## A crystal with the wanted ionisation energy among films that contain aluminium

Goal: find a crystal among 15 films that contain aluminium with an ionisation energy of 5.001 eV ± 0.080 eV. Each candidate gets its own PBEsol run in GPAW.

We already have the mean nearest-neighbour distance for all candidates from earlier calculations:

\begin{tabular}{lrrr}
\hline
candidate & crystal structure & film & mean nearest-neighbour distance (Å) \\
\hline
Al2Ga3Sb4As(010) & Cm & 8.6 Å & 2.5694 \\
AlInAsP(11-20) & R3m & 8.1 Å & 2.4301 \\
AlIn2As3(100) & I-4m2 & 6.3 Å & 2.5492 \\
CaAl2Si2(11-20) & P-3m1 & 8.3 Å & 2.5695 \\
AlGa2SbAs2(100) & Imm2 & 4.1 Å & 2.4496 \\
Al2BAs3(11-20) & P3m1 & 7.6 Å & 2.2428 \\
Al4AsP3(010) & Cm & 3.9 Å & 2.3136 \\
Al2B3P5(010) & Cm & 6.8 Å & 2.0194 \\
Al2SiO5(001) & Cmcm & 4.5 Å & 1.7475 \\
AlP(11-20) & wurtzite & 5.8 Å & 2.3343 \\
AlIn2P2N(11-20) & P3m1 & 5.8 Å & 2.2309 \\
AlAs(11-20) & wurtzite & 6.0 Å & 2.4370 \\
Al2O3(11-20) & R-3 & 9.6 Å & 1.8244 \\
Al3Ga2InAs6(010) & Cm & 12.2 Å & 2.4622 \\
Al4GeO8(001) & C2/m & 22.7 Å & 1.8007 \\
\hline
\end{tabular}

Past results on films that contain aluminium point one way. A larger mean nearest-neighbour distance usually comes with a lower ionisation energy, and that helps decide what to try. Starting with CaAl2Si2(11-20), the calculated ionisation energy is 3.921 eV. Too low. Going to a smaller mean nearest-neighbour distance, I picked AlIn2P2N(11-20) (2.2309 Å), which gives 5.163 eV. A linear estimate from the two most recent results suggests a mean nearest-neighbour distance of approximately 2.2751 Å. The nearest remaining candidate is Al2BAs3(11-20), with 2.2428 Å, which yields 5.210 eV. Against the rule of thumb, Al2BAs3(11-20) moved away from the target. Mean nearest-neighbour distance is a guide, not the whole story. To come down, we choose Al4AsP3(010), whose mean nearest-neighbour distance is larger, at 2.3136 Å. Its result is 5.946 eV. With Al4AsP3(010), the result moved off target despite its mean nearest-neighbour distance. The search goes on. Since the value is too high, the search moves to a larger mean nearest-neighbour distance and takes Al2Ga3Sb4As(010) (2.5694 Å), which yields 4.784 eV. The last two results, joined by a straight line, point to a mean nearest-neighbour distance of about 2.5216 Å. Among the candidates left, AlIn2As3(100) is nearest, with 2.5492 Å, and gives 5.008 eV. That matches the target of 5.001 eV, and the search is done after six runs.